Using GPAW with r2SCAN, candidates from 10 films that contain hydrogen are calculated one by one until one has an electron affinity of 1.2 eV within 0.1 eV.

From earlier calculations, each candidate has a known band gap:

| candidate | crystal structure | film | band gap (eV) |
|---|---|---|---|
| Si2Ge2H(0001) | – | 13 Å, H-capped, H at the surface | 0.933 |
| Li2HCl(11-20) | R-3m | 8.3 Å | 4.129 |
| NaHO(010) | P2_1/m | 8.4 Å | 3.294 |
| SrHBr(100) | P4/nmm | 12.5 Å | 4.351 |
| CaH2(010) | Pnma | 5.3 Å | 3.878 |
| K2HBrO(100) | P2_1/m | 19.0 Å | 4.041 |
| SrGaSiH(11-20) | P3m1 | 4.2 Å | 0.811 |
| Na2PtH6(110) | Fm-3m | 7.7 Å | 4.147 |
| Ca3H2I4(100) | I4/mmm | 8.9 Å | 3.763 |
| Li4PH(001) | I4_1/a | 6.0 Å | 1.952 |

Guiding the choice is a trend from earlier results for films that contain hydrogen: those with a larger band gap mostly have a smaller electron affinity.

A first calculation, for Li2HCl(11-20), returns 1.4 eV. That is too high, so a crystal with a larger band gap is next: SrHBr(100), whose band gap is 4.351 eV. It gives 1.1 eV. This is the crystal that was looked for. It meets 1.2 eV, and the search needed two runs.